At what biaxial strain in the (0001) plane does WS2 (R3m) reach a density of 7.512 g/cm³, within 0.030 g/cm³? I worked it out with r2SCAN+D3(BJ) calculations in VASP. Runs are only possible at -2.4, -1.2, 0, +1.2 and +2.4 %, so I'll stick to those.

First I tried 0 %. That gives 7.645 g/cm³.

So far the value is too high. We know that stretching a crystal usually lowers its density, so the next setting I tried was +1.2 %. It gave 7.510 g/cm³.

That is within the tolerance, so I stopped there.